### Search among crystals that contain sulfur for a target shear modulus

This section describes how I searched 11 crystals that contain sulfur for a shear modulus of 22 GPa (within 1 GPa), computing the shear modulus for each candidate in turn with Stillinger-Weber in LAMMPS 22 Jul 2025.

For reference, the candidates and their volume per atom, known from earlier calculations, are:

| candidate | structure | volume per atom (Å³) |
|---|---|---|
| Hg4Te2SeS | P1 | 29.9 |
| Cd3SeS2 | P3m1 | 25.8 |
| CdZnS2 | I-42d | 22.2 |
| HgS | P6_3mc | 25.1 |
| Hg5TeSe3S | Imm2 | 28.5 |
| Hg2SeS | Cc | 26.6 |
| Cd7Se2S5 | R3m | 25.6 |
| ZnCd3Se2S2 | Pmm2 | 24.9 |
| Zn5Te2SeS2 | C222_1 | 24.0 |
| Cd4Te3S | Pmm2 | 31.5 |
| Cd3Te2S | P3m1 | 30.7 |

I picked the next candidate using a trend seen in earlier results for crystals that contain sulfur, where those with a larger volume per atom mostly have a lower shear modulus.

1. For the first candidate, Cd7Se2S5, the calculation gives 38 GPa.
2. Since the result exceeds the target, the next candidate has a larger volume per atom. I took Cd3Te2S (30.7 Å³) and obtained 24 GPa.
3. A linear estimate from the last two points gives a volume per atom of about 31.4 Å³, so I chose Cd4Te3S, whose volume per atom of 31.5 Å³ is the nearest among the remaining candidates. This gives 23 GPa.

That is within the tolerance of the target, and I stopped the search at this crystal.